Screening sulfur-doped crystals that contain nitrogen by maximum gap near the Fermi level

Of 11 sulfur-doped crystals that contain nitrogen, we looked for one with a maximum gap near the Fermi level of 0.31 eV to within 0.04 eV, calculating the maximum gap near the Fermi level with r2SCAN in VASP 6.6.1 for one candidate at a time. The distance to the site's neighbours of each candidate was known from earlier calculations:

```
candidate   crystal structure                     defect  mean distance to neighbours (Å)
Al3GaIn2N6               P3m1  S-doped, cell of 36 atoms                            2.304
Ge3Sn3N8                  P-6  S-doped, cell of 28 atoms                            2.446
InAlN2                     Cm  S-doped, cell of 36 atoms                            2.389
Sc3Al2N5                 R-3m  S-doped, cell of 40 atoms                            2.347
ScInN2                   P2/m  S-doped, cell of 24 atoms                            2.500
MgTiN2                   Pnma  S-doped, cell of 32 atoms                            2.326
ScIn5N6                    R3  S-doped, cell of 24 atoms                            2.545
Si3Sn3N8                  P-6  S-doped, cell of 28 atoms                            2.162
AlGa3P2N2                  Cm  S-doped, cell of 32 atoms                            2.395
Si3N4                   I-43d  S-doped, cell of 28 atoms                            2.111
YSc5N6                   P2/m  S-doped, cell of 24 atoms                            2.450
```

Among sulfur-doped crystals that contain nitrogen, earlier results had shown that the maximum gap near the Fermi level was mostly smaller where the distance to the site's neighbours was larger. We used this to pick candidates. For the first candidate, S-doped AlGa3P2N2, the maximum gap near the Fermi level came out as 0.91 eV. The result was above the target, so S-doped YSc5N6 came next, at a larger distance to the site's neighbours of 2.450 Å. It gave 0.33 eV. This crystal was the one sought, which ended the search.